Films that contain nitrogen with a chosen ionisation energy

Here we look for a crystal among 11 films that contain nitrogen with an ionisation energy of 5.208 eV, within 0.100 eV, calculating the ionisation energy with PBEsol in Quantum ESPRESSO 7.5 candidate by candidate. The table below lists the band gap of each candidate, taken from earlier calculations.

| candidate | crystal structure | film | band gap (eV) |
|---|---|---|---|
| CaScTlN2(11-20) | R3m | 6.8 Å | 1.373 |
| Ga5P4N(100) | Imm2 | 3.7 Å | 2.036 |
| Sr2ZrHfN4(010) | C2/m | 6.7 Å | 0.986 |
| BaSrNF(11-20) | R3m | 5.8 Å | 0.385 |
| GaInAsN(11-20) | P3m1 | 5.6 Å | 0.460 |
| AlBN2(11-20) | P3m1 | 5.7 Å | 2.319 |
| Hf2N2O(100) | C2/m | 11.1 Å | 1.812 |
| YSc4N5(100) | C2/m | 9.3 Å | 0.610 |
| ZrBN2Cl(100) | I-4m2 | 7.8 Å | 2.360 |
| Al2B3N5(100) | C2 | 9.4 Å | 3.469 |
| In3AsPN(11-20) | P3m1 | 6.0 Å | 0.492 |

For films that contain nitrogen, earlier results point to a simple pattern: the band gap and the ionisation energy tend to rise together. A larger band gap mostly means a higher ionisation energy, and the choice follows from that.

Starting with Hf2N2O(100), the calculation gives 4.767 eV.

That is too low, so the next candidate has a larger band gap: AlBN2(11-20), with 2.319 eV. It gives 5.149 eV.

This is the crystal that was being looked for, so the search ends here.